### Identifying a crystal with a specified density among crystals of space group R-3m that contain boron

We looked for a density of 13.09 g/cm³, within 0.30 g/cm³, among 11 crystals of space group R-3m that contain boron. One candidate at a time was calculated with PBEsol in the unnamed code.

The following table lists the mean atomic mass, which is known for every candidate.

| candidate | mean atomic mass (u) |
|---|---|
| Al2RuB6 | 24.4 |
| SnB3 | 37.8 |
| Y2HfB6 | 46.8 |
| WB3 | 54.1 |
| InBP2 | 46.9 |
| ReB2 | 69.3 |
| Mg2Ni3B | 39.2 |
| Al2CoB6 | 19.8 |
| TiW2B6 | 53.4 |
| Al2CuB6 | 20.3 |
| WB2 | 68.5 |

Earlier results for crystals of space group R-3m that contain boron show that those with a higher mean atomic mass mostly have a higher density. This trend guides the choice of candidates.

We started with Al2RuB6, which gave 4.80 g/cm³. The last result fell short of the target. We therefore moved to a higher mean atomic mass and calculated WB2 (68.5 u), obtaining 12.57 g/cm³. Since the value was below the target, we chose a crystal with a higher mean atomic mass. The choice was ReB2, at 69.3 u, which gave 13.07 g/cm³. It is therefore the crystal that was looked for. The search required three runs.